## Dependence of the density of OsP2 (Pnnm) on strain along [010] under uniaxial stress

A target density of 9.386 g/cm³, with a tolerance of 0.008 g/cm³, is set for OsP2 (Pnnm). The required strain along [010] under uniaxial stress is located by calculations with PBE in the unnamed code. No settings other than -0.8, 0, +0.8 and +1.6 % can be used for runs.

The initial calculation is performed at +1.6 % and yields 9.237 g/cm³. The value obtained so far is too low. Since stretching a crystal usually lowers its density, +0.8 % was run next, and 9.287 g/cm³ was obtained. The last two runs, joined by a straight line, point to about -0.78 %. The nearest setting that can be used is -0.8 %, where 9.387 g/cm³ is found. This is within the tolerance, and the search ends after three runs.